The task is to find the biaxial strain in its plane at which AlPN2 (single layer) has an electron affinity of 4.32 eV, to within 0.01 eV. The calculations use PBE+D4 in VASP 6.6.1. The data set covers the settings -0.8, 0, +0.8 and +1.6 % and no others.

At 0 %, the starting point, the result is 4.23 eV. This is too low, and with only one run it is not yet clear which way to go. A second run is therefore made at +1.6 %, giving 4.34 eV. The results at 0 % and +1.6 % bracket the target. A run at +0.8 %, in between, gives 4.28 eV. The search ends without a match. Settings +0.8 % and +1.6 % sit next to each other and their results enclose 4.32 eV, yet both fall outside the tolerance. The best available choice is +1.6 %, giving 4.34 eV, and a straight line between the two results would reach the target near +1.33 %.

All runs discussed so far are collected in the following table, in the order they were made.

| strain (%) | electron affinity (eV) |
|---|---|
| 0 | 4.23 |
| 1.6 | 4.34 |
| 0.8 | 4.28 |